**Choice of number of layers for a target minimum direct gap of HfSeS (R3m)**

The minimum direct gap of HfSeS (R3m) should reach 2.38 eV, within 0.03 eV. The number of layers needed for this is found by PBE0@PBE calculations in GPAW. Before the calculations, each structure was relaxed with PBE+D3(BJ). Runs can be made at 1, 2, 3 and 4 layers and at no other settings.

The first run, at 2 layers, gives 2.61 eV. The value is too high. With a single run the direction is unclear, so a second run is made at 4 layers. It gives 2.25 eV.

Between 2 layers and 4 layers the target is crossed, so 3 layers comes next and yields 2.39 eV. The result is within tolerance, which ends the search after three runs.